**Setting the pressure to reach a chosen entropy at 298 K in CaS (rock salt)**

For CaS (rock salt), we search for the pressure that brings the entropy at 298 K to 27.37 J/(K·mol of atoms). A result within 0.10 J/(K·mol of atoms) counts as a match. The method is PET-OMAD-S, and the program is UPET 0.3.1. Only the following settings are possible for the runs: 0, 1, 2, 3 and 4 GPa.

We start at 0 GPa. The result is 28.41 J/(K·mol of atoms). The search started at one end of the range, and the result was too high. That leaves only the settings on one side. I chose 2 GPa for the next run. The result was 27.32 J/(K·mol of atoms). So the target of 27.37 J/(K·mol of atoms) is met within the tolerance. It took two runs.